The aim is a density of 9.6 g/cm³, within 0.2 g/cm³, among 14 crystals that contain oxygen. Each candidate gets its own r2SCAN calculation in VASP 6.6.1. Below, each candidate with its mean atomic mass, which is known beforehand.

```
candidate	structure	mean atomic mass (u)
Ga2O3	C2/m	37.49
Sc2SiGeO7	Cm	27.51
TiFe2O4	spinel	31.94
Na2InH4IO4	P4/nmm	29.64
SiSn3O8	Immm	42.68
Si2SnO6	C222	30.10
AlGa2InO6	R3	37.72
ScZn2Al3O8	Cm	27.48
MgZn2CdSi2O8	C2	32.26
La2AlBiO6	C2/m	60.98
ZrHf3O8	R-3m	62.89
Mg3ZnCd2O6	Pm	38.26
AlBiO3	I4/mcm	56.79
RbScRu2O6	I-42m	42.86
```

Among crystals that contain oxygen, a higher mean atomic mass has mostly gone with a higher density in earlier results, so the choice is made with that in mind. First candidate: RbScRu2O6, with a density of 6.1 g/cm³. Below target, so the next pick is ZrHf3O8, whose mean atomic mass, 62.89 u, is higher. Result: 9.7 g/cm³. Close enough to 9.6 g/cm³. This crystal is the one, found after two runs.